We look for the strain along [001] under uniaxial stress at which Nb3Sb (Pm-3n) has a density of 8.809 g/cm³, within 0.006 g/cm³, and run PET-OMat-S calculations in UPET 0.3.1 to find it. The data set contains runs at -2, -1, 0, +1 and +2 % only.

At -1 %, the first calculation yields 8.866 g/cm³.

Because the value is too high and stretching a crystal usually lowers its density, the search chooses +1 % next. That run returns 8.807 g/cm³.

That matches the target of 8.809 g/cm³ within the tolerance, and the search ends after two runs.

Between the runs, interpolation reaches exactly 8.809 g/cm³ at roughly +0.93 %.